# Finding the strain along [110] under uniaxial stress that gives BN (zinc blende) a chosen minimum direct gap

Which strain along [110] under uniaxial stress gives BN (zinc blende) a minimum direct gap of 10.54 eV, within 0.03 eV? This is found by calculation, with G0W0@PBE in VASP 6.6.1. Relaxation of the structures was done first, with PBEsol. The available settings are -3, -2, -1 and 0 %, and no others.

Starting at 0 %, the value comes out at 11.06 eV.

Since the first run sat at the edge of the available settings and its value was too high, the remaining settings all lie on one side. Of these, -1 % is tried next and gives 10.89 eV.

A straight line through the last two runs reaches the target at about -3.1 %. The nearest available setting, -3 %, gives 10.53 eV.

The result is within the tolerance. The search is complete after three runs.